### Matching a wanted density within a set of crystals that contain oxygen

We want to find, among 10 crystals that contain oxygen, a crystal whose density is 9.7 g/cm³, allowing 0.2 g/cm³. The density is calculated for one candidate after another with SevenNet-l3i5 in SevenNet 0.13.0. Each candidate's mean atomic mass is known in advance. Here they are.

\begin{tabular}{lrr}
\hline
candidate & structure & mean atomic mass (u) \\
\hline
NaTi2O4 & spinel & 26.10 \\
MgHf2ZnO6 & R3 & 54.27 \\
CaZn3O4 & P-43m & 37.53 \\
Tl2CO & P3m1 & 109.19 \\
FeRuBi2O6 & C2/m & 67.09 \\
Li3La2YO6 & C2/m & 40.30 \\
KHf2FeO6 & Amm2 & 54.79 \\
SiO2 & P4\_2/mnm & 20.03 \\
Zn3Cd2O5 & Imm2 & 50.10 \\
TiSn2N2O & I4/mmm & 54.88 \\
\hline
\end{tabular}

We are guided by earlier results for crystals that contain oxygen, in which those with a higher mean atomic mass mostly show a higher density.

For TiSn2N2O, the first candidate, the density is 6.6 g/cm³. Since the value is too low, we pick a candidate with a higher mean atomic mass. That is Tl2CO, at 109.19 u, which yields 9.6 g/cm³. So this is the crystal in question, and no further candidates need to be checked.